It was to be determined at which biaxial strain in the (010) plane the strain normal to the plane of TaNbAl2O8 (Cm) comes to 0.7 % within 0.1 %. Calculations were performed with MACE at the MACE-MPA-0 level. The accessible settings are restricted to -2, -1, +1 and +2 %, and no runs are possible at any other value.

The first run, at +2 %, gave -1.4 %. So far the result is too low. It is known that a crystal that is stretched in a plane usually gets thinner across it. Accordingly, +1 % is chosen as the next setting, and -0.7 % is obtained.

Drawing a straight line through the last two points yields about -1.0 % for the target. The next run was therefore performed at -1 %, giving 0.7 %. The target of 0.7 % is thus met within the tolerance, and the search is ended after three runs.

The complete sequence of runs is given in the following table.

```
strain (%)  normal strain (%)
2                        -1.4
1                        -0.7
-1                        0.7
```